Finding the biaxial strain in the (0001) plane that gives Mg2ZnO3 (P-6m2) the wanted strain normal to the plane

We're searching for the biaxial strain in the (0001) plane that gives Mg2ZnO3 (P-6m2) a strain normal to the plane of -0.349 %, plus or minus 0.070 %, by running rigid-ion Morse in LAMMPS 22 Jul 2025 at several settings. We can only run the calculation at a fixed set of settings, namely -1, -0.5, +0.5 and +1 %.

At +1 %, the first calculation comes out at -0.665 %. The value so far is too low. We know that a crystal that is stretched in a plane usually gets thinner across it, so the next setting should lie on the side that corrects this. That points to +0.5 %, which gives -0.336 %. So the result falls within the tolerance, and the search is finished after two runs.